Finding a crystal with a target minimum direct gap among crystals of space group I-4m2

The question is which of 10 crystals of space group I-4m2 has a minimum direct gap of 3.37 eV, within 0.20 eV. The minimum direct gap was calculated for one candidate at a time, with r2SCAN+rVV10 in VASP. The crystal structures had been relaxed with PBEsol before these calculations.

Each candidate's mean atomic mass, which was available beforehand, is given below.

| candidate | mean atomic mass (u) |
|---|---|
| SiGe9 | 68.18 |
| In5SbAs2P2 | 90.77 |
| RbInH4 | 34.05 |
| Al2Ga2InP5 | 46.31 |
| Ga3Sb2P | 80.61 |
| Sc2GeTe2Se2 | 82.24 |
| LuTaO4 | 69.99 |
| ZrHfC2O8 | 35.14 |
| RbGaH4 | 26.54 |
| ScTaO4 | 48.32 |

The choice of the next candidate is guided by earlier results for crystals of space group I-4m2, in which a higher mean atomic mass mostly coincided with a smaller minimum direct gap.

Starting with Sc2GeTe2Se2, the result is 0.50 eV. That is too low, so the next candidate should have a lower mean atomic mass: ScTaO4, at 48.32 u. It gave 3.50 eV. With this result, the crystal sought has been found, after two runs.